For ZrNi2 (cubic Laves), we want a volume per atom of 13.1 Å³ (within 0.1 Å³) and ask which pressure gives it. Calculations with PBEsol in VASP 6.6.1 were used to find out. Only the settings 0, 1.5, 3 and 6 GPa were possible for the runs.

The run at 0 GPa comes out at 13.5 Å³. So far the value is too high. We know that pressure lowers the volume per atom, so the next step was 1.5 GPa, which gave 13.4 Å³. A straight line through the last two runs reaches the target at about 6.0 GPa. The nearest setting we can use is 6 GPa, and it gives 13.1 Å³. This meets the target of 13.1 Å³ within the tolerance, which ends the search.